# Search for a target electron affinity in a set of single layers

This brief records a search among 11 single layers for an electron affinity of 1.00 eV (tolerance 0.07 eV). Each candidate is calculated in turn with GPAW 26.7.0 at the HSE06@PBE level. Prior to these calculations, all structures were relaxed using PBE.

For each candidate, the band gap has already been calculated. These values are as follows.

| candidate | band gap (eV) |
|---|---|
| MgH2O2 | 5.0 |
| GaGeSbSe4 | 0.6 |
| Zr2Hf2Te3Se3S2 | 0.6 |
| HfIN | 1.9 |
| PbSb2Te4 | 1.2 |
| Hg2WO4 | 4.0 |
| BP | 1.4 |
| SnS | 2.0 |
| Mg2GeSe6S | 2.2 |
| BiSbSeS2 | 1.1 |
| ReMoS4 | 1.0 |

The selection is guided by a trend seen in earlier results for single layers: those with a larger band gap tend to have a smaller electron affinity. For the first candidate, Mg2GeSe6S, the electron affinity comes out as 4.36 eV. The result is too high, so a crystal with a larger band gap is taken next: MgH2O2, with a band gap of 5.0 eV. It gives 0.99 eV. This crystal therefore meets the requirement, and the search concludes after two runs.